## Progress on adjusting biaxial strain in the (111) plane to bring the bulk modulus of BAs (zinc blende) to a target value

At which biaxial strain in the (111) plane does BAs (zinc blende) reach a bulk modulus of 147.82 GPa, within 2.00 GPa? We settle this with PBEsol calculations done in Quantum ESPRESSO. Only the settings -1.6, -0.8, 0, +0.8 and +1.6 % are available for runs.

The search begins at 0 %, with a result of 140.37 GPa. This is too low. A single run says nothing about which way the value moves, so we tried −1.6 % as well and got 157.07 GPa. A linear estimate from the two most recent runs gives about −0.71 %. The nearest available setting is −0.8 %, which yields 148.59 GPa. That meets the target of 147.82 GPa within the tolerance, which ends the search after three runs.